We searched 10 crystals that contain indium for one with a band gap of 0.5 eV, within 0.1 eV, calculating the band gap of each candidate in turn with LDA in CP2K. The table below gives the mean atomic mass of every candidate, which was known beforehand.

\begin{tabular}{lrr}
\hline
candidate & structure & mean atomic mass (u) \\
\hline
AlIn4AsP4 & Cm & 68.51 \\
ScInTe2H2 & Pmm2 & 69.50 \\
InSb & rock salt & 118.29 \\
AlIn3Se4 & I-42m & 85.92 \\
ScAl2InAs4 & P3m1 & 64.18 \\
GaInBi2O6 & P-6m2 & 69.85 \\
Al5InSb4As2 & Cm & 73.88 \\
Sc2InBiTe6 & Pm & 117.93 \\
Na3In2CoO6 & C2/m & 37.79 \\
GaIn3P4 & I-43m & 67.26 \\
\hline
\end{tabular}

Previous results for crystals that contain indium pointed to a smaller band gap in those with a higher mean atomic mass, and this served as the guide for the search. The first candidate was AlIn3Se4, whose band gap came out at 0.0 eV. Since the value was too low, the next candidate had a lower mean atomic mass. This was ScAl2InAs4, with a mean atomic mass of 64.18 u, and it gave 0.5 eV. This was the crystal in question, found after two runs.